At which share of Se replaced by Te does the lattice parameter c of GaSe (R3m) come to 8.4927 Å, within 0.0200 Å? We answer this with r2SCAN+D3(BJ) runs in GPAW. The only settings we can calculate are 0, 25, 50, 75 and 100 %.

We start at 75 % and get 8.6817 Å.

Above target, direction unknown. Second run at 50 %: 8.6358 Å.

The trend is right but the step too small. We push on to 25 % and obtain 8.4851 Å.

That lies close enough to 8.4927 Å, and the search ends after three runs.